Calculations with PBEsol in Quantum ESPRESSO were used to find, among 15 films that contain gallium, one whose ionisation energy is 5.77 eV, within 0.04 eV. One candidate was calculated at a time. Earlier calculations have already provided the band gap of every candidate. These values are listed here:

```
candidate            crystal structure                    film  band gap (eV)
Al5Ga3In2N10(11-20)                  –  8 Å, In at the surface           1.37
AlGa3As3P(11-20)                   R3m                   6.0 Å           0.20
Al2GaInP4(010)                      Cm                   3.9 Å           1.97
Al2Ga2SbAs3(11-20)                 R3m                   8.2 Å           0.83
Sr3GaN3(0001)                   P6_3/m                   5.4 Å           0.83
Al2GaAsP2(010)                    Imm2                  17.6 Å           0.86
Al3GaSb4(11-20)                    R3m                  10.9 Å           0.43
Al3GaInP5(11-20)                   R3m                   3.9 Å           2.01
Ga5InAs6(10-10)                   P31m                  12.1 Å           1.12
GaP(110)                   zinc blende                  17.3 Å           0.96
Ga3As2P(100)                      Imm2                   4.0 Å           1.59
AlGa4P5(11-20)                     R3m                   3.8 Å           1.84
AlGaS3(010)                         Cm                   3.6 Å           1.38
GaInSb2(11-20)                    P3m1                   6.7 Å           0.47
Ga2InAs2P(100)                    Imm2                   4.0 Å           1.42
```

For films that contain gallium, a larger band gap has been found in earlier results to go mostly with a higher ionisation energy. The choice was guided by this.

A value of 5.29 eV was obtained for GaP(110), the first candidate. Too low a result was obtained, and the next candidate, Ga2InAs2P(100), was picked for its larger band gap of 1.42 eV. Its result is 5.25 eV. Against the rule of thumb, Ga2InAs2P(100) took the result further from the target. Evidently the band gap is not the only thing that matters, and the search went on. To bring the result up, Al2GaInP4(010) was taken next, as its band gap of 1.97 eV is larger. It gave 5.79 eV. This agrees with the target of 5.77 eV within the tolerance, and the search was concluded with this crystal. In total, three runs were made.